The aim was to find the thickness of a film with (0001) faces that brings the electron affinity of Al2O3 (R-3c) to 1.46 eV, within 0.02 eV. I calculated it with HSEsol in VASP. The structures used here were relaxed beforehand with PBEsol. I can only run the calculation at the following settings: 4.3, 6.5, 8.7 and 10.8 Å.

I started at 6.5 Å, which gives 1.65 eV. This is above the target. To learn which way to go, I made a second run at 8.7 Å and obtained 1.50 eV. The last step went the right way but not far enough, so I ran 10.8 Å, further on. It gives 1.46 eV. That result lies close enough to the target of 1.46 eV, and the search stops after three runs.

The table below lists all runs described above, in the order in which I made them.

| thickness (Å) | electron affinity (eV) |
|---|---|
| 6.5 | 1.65 |
| 8.7 | 1.50 |
| 10.8 | 1.46 |